My question here is simple: what thickness of a film with (110) faces brings the density of states near the Fermi level of RuSi (CsCl type) to 0.285 states/eV per atom, give or take 0.010 states/eV per atom? To find out, I ran PBEsol calculations in Quantum ESPRESSO. The settings available to me were limited to 6.2, 8.2, 10.3 and 12.4 Å.

I started at 6.2 Å and got 0.525 states/eV per atom. At the edge of the available range, the first setting gives a value above the target. The search is thus restricted to one side. Setting 10.3 Å is tried next and yields 0.346 states/eV per atom. The direction was right, the distance too short. At 12.4 Å, further on, I get 0.281 states/eV per atom. This is within the tolerance, so the search is over.